**Choosing among crystals of space group C2/m that contain oxygen by band gap**

This example searches among 14 crystals of space group C2/m that contain oxygen. The goal is a band gap of 2.20 eV, within 0.20 eV. Each run calculates one candidate with revPBE in Quantum ESPRESSO 7.5. Before these calculations, the structures had been relaxed with PBEsol. The mean atomic mass of each candidate is already known. It is listed below.

<table>
<tr><th>candidate</th><th>mean atomic mass (u)</th></tr>
<tr><td>NaCrO2</td><td>26.75</td></tr>
<tr><td>CdCu2SnO4</td><td>52.78</td></tr>
<tr><td>Y2Si2O7</td><td>31.45</td></tr>
<tr><td>Si6GeSnO16</td><td>25.66</td></tr>
<tr><td>ScGaO3</td><td>32.54</td></tr>
<tr><td>Ga2O3</td><td>37.49</td></tr>
<tr><td>ScInO3</td><td>41.55</td></tr>
<tr><td>NaLiAl2O4</td><td>18.49</td></tr>
<tr><td>Si3SnO8</td><td>27.58</td></tr>
<tr><td>LiAg7O4</td><td>68.84</td></tr>
<tr><td>LaTaO4</td><td>63.98</td></tr>
<tr><td>Si3GeO8</td><td>23.74</td></tr>
<tr><td>KY2AgO4</td><td>48.60</td></tr>
<tr><td>AgBiO2</td><td>87.21</td></tr>
</table>

Earlier results for crystals of space group C2/m that contain oxygen show that those with a higher mean atomic mass mostly have a smaller band gap. We use this to choose the next candidate.

1. The first candidate is Si6GeSnO16. Its band gap comes out as 3.56 eV.
2. Too high. We move to a higher mean atomic mass and choose ScInO3 (41.55 u). This gives 3.09 eV.
3. The last two results define a straight line. On it, the target falls at a mean atomic mass of about 71.64 u. LiAg7O4 comes closest, with 68.84 u, and gives 0.57 eV.
4. Draw a straight line through the last two points. It meets the target near a mean atomic mass of 51.19 u. The closest remaining candidate is CdCu2SnO4 (52.78 u). The result is 0.18 eV.
5. The value for CdCu2SnO4 went away from the target. The mean atomic mass is clearly not the only factor. The search continues. We are too low. A crystal with a lower mean atomic mass should help. KY2AgO4 has 48.60 u and gives 2.23 eV.

The search ends here, since this crystal is the one we looked for.